## A search among crystals that contain platinum for a chosen mean nearest-neighbour distance

We look among 11 crystals that contain platinum for one with a mean nearest-neighbour distance of 2.5200 Å, within 0.0100 Å. The mean nearest-neighbour distance is calculated with AM05 in SIESTA 5.4.2, one candidate after another.

The table below gives the mean atomic mass of each candidate, which is known beforehand.

```
candidate,structure,mean atomic mass (u)
TaAgPtRu,F-43m,146
Al3Pt2,P-3m1,94
SrGa3Pt,I4mm,98
ZrPtGe,half-Heusler,120
NiPd2PtGe4,Pm,95
CoPtSiGe,P2_1/m,89
Pt3Rh,Cmmm,172
Pd4PtRuBi6,R-3,165
CoPt3SiGe3,Pm,111
PtBiSe,P2_13,161
K2PtI6,Fm-3m,115
```

For crystals that contain platinum, earlier results indicate that the mean nearest-neighbour distance is mostly larger where the mean atomic mass is higher. The choice of candidates follows this trend.

Starting with SrGa3Pt, we obtain a mean nearest-neighbour distance of 2.6595 Å. Since the value is too high, we choose CoPtSiGe, which has a lower mean atomic mass of 89 u. The calculation yields 2.3450 Å. A straight line through the last two results puts the target at a mean atomic mass of about 94 u. Of the candidates left, Al3Pt2 comes nearest, at 94 u, and it gives 2.5230 Å. This value lies within the tolerance of the target, so this crystal is the one we were looking for.